## The strain normal to the plane of MgGeO3 (Cmcm) as a function of biaxial strain in the (010) plane

For MgGeO3 (Cmcm), we want the biaxial strain in the (010) plane at which its strain normal to the plane equals -0.8 % within 0.1 %. Runs with vdW-DF-cx in SIESTA settle this. Calculations were possible only at -2, -1, +1 and +2 %.

Starting with +1 %, we get -0.4 %.

The value so far is too high. Since a crystal that is stretched in a plane usually gets thinner across it, the next setting should lie on the side that corrects this, so we try +2 %, which gives -0.8 %.

The result is within the tolerance, so the search is complete after two runs in total.